This search looks for the share of S replaced by Se that brings the mean nearest-neighbour distance of PbS (rock salt) to 3.11 Å within 0.01 Å, using GPAW 26.7.0 with PBE. The set of settings that can be run is fixed to 0, 25, 50, 75 and 100 %.

To begin, we calculate at 75 %. The result is 3.08 Å. We are below the target, but one run does not give us a slope. At 50 %, the next run gives 3.06 Å.

The last step went the wrong way, so we turn around and try 100 %, on the other side. It gives 3.11 Å. That is close enough to 3.11 Å, and the search ends after three runs.

Every run so far appears in the table below, in the order in which it was made.

```
share replaced (%),mean nearest-neighbour distance (Å)
75,3.08
50,3.06
100,3.11
```